**Screening crystals that contain zinc for a target formation energy**

Candidates come from a set of 13 crystals that contain zinc, and r2SCAN calculations in the unnamed plane-wave code give the formation energy of each in turn until one reaches −1.902 eV/atom, within 0.050 eV/atom. Earlier calculations provide the following values of the mean nearest-neighbour distance for the candidates.

```
candidate,structure,mean nearest-neighbour distance (Å)
Mg2ZnSe2S,I-4m2,2.466
HfZn3AlGa2,C2/m,2.749
Zn2Pb2Te3Se,Pmmm,2.986
Zn2CdTe3,P6_3mc,2.680
Th2ZnN3,Immm,2.224
MgZnCd4Te6,Cm,2.768
MgZnCd2Te4,Amm2,2.735
Zn2Cd2SeS3,R3m,2.434
Mg2ZnCuO4,Pm,1.939
MgZn4S5,I-4m2,2.349
Y3ZnTlP4,P-43m,2.631
MgZn2Ge3O6,P3m1,1.969
Zn5CdO6,P3m1,1.980
```

Among crystals that contain zinc, a larger mean nearest-neighbour distance mostly goes with a higher formation energy, according to earlier results. The search uses this to choose among the candidates.

1. We start with MgZnCd2Te4, which gives −0.677 eV/atom.
2. This is too high, so the next candidate has a smaller mean nearest-neighbour distance: MgZn2Ge3O6, at 1.969 Å. It gives −1.314 eV/atom.
3. To bring the result down toward the target, we choose a smaller mean nearest-neighbour distance: Mg2ZnCuO4 with 1.939 Å, giving −1.910 eV/atom.

This crystal matches the target of −1.902 eV/atom, so no further candidate is needed.